The question is this. At which strain along [110] under uniaxial stress does the band gap of GaAs (zinc blende) reach 0.22 eV, within 0.01 eV? We answer it with calculations using LDA in SIESTA. Not every setting can be computed. The runs are limited to 0, +1.5, +3 and +4.5 %.

We start at 0 %. The result is 0.45 eV. The first setting tried was the outermost one available. The value it produced was too high. Only one direction is left open. The next run uses +3 % and returns 0.23 eV. The result lies within the tolerance, so no further runs are needed.